### Selection of a crystal by formation energy from crystals that contain titanium

Which of 15 crystals that contain titanium has a formation energy of -2.67 eV/atom, within 0.10 eV/atom, is determined with PBEsol in VASP, the formation energy being calculated for one candidate at a time.

The table below lists the mean nearest-neighbour distance of the candidates as known from earlier calculations.

| candidate | mean nearest-neighbour distance (Å) |
|---|---|
| La2MgTiO6 (P2_1/c) | 2.052 |
| TiTa4N5 (P-6m2) | 2.195 |
| TiNi2Cu (Heusler) | 2.481 |
| Ti6BC3 (Amm2) | 2.149 |
| TiPd2IrSi4 (Pm) | 2.461 |
| CsLaTi2Te6 (P-6m2) | 2.926 |
| LaTiO3 (P3m1) | 2.148 |
| TiRuMo2CN (Pmm2) | 2.048 |
| TiNbO4 (Pmn2_1) | 1.971 |
| Ti2NbN3 (Pmmn) | 2.108 |
| TiSnTe (P3m1) | 2.754 |
| Ti2NbMoO8 (C222) | 1.971 |
| Ti3Al (I4/mmm) | 2.780 |
| TiMo2Si6 (C222) | 2.514 |
| BaTi2SnO7 (Imma) | 2.016 |

For crystals that contain titanium, a larger mean nearest-neighbour distance has mostly been found together with a higher formation energy. The next candidate is chosen on this basis.

As the first candidate, TiTa4N5 is calculated, and its formation energy comes out as -1.42 eV/atom. The result exceeds the target, and a candidate with a smaller mean nearest-neighbour distance is therefore chosen, namely TiNbO4 (1.971 Å). It yields -2.91 eV/atom. A straight line through the last two results places the target at a mean nearest-neighbour distance of about 2.007 Å. Of the remaining candidates, BaTi2SnO7 comes nearest (2.016 Å) and gives -2.64 eV/atom. With this result, the search is concluded. This crystal meets the target.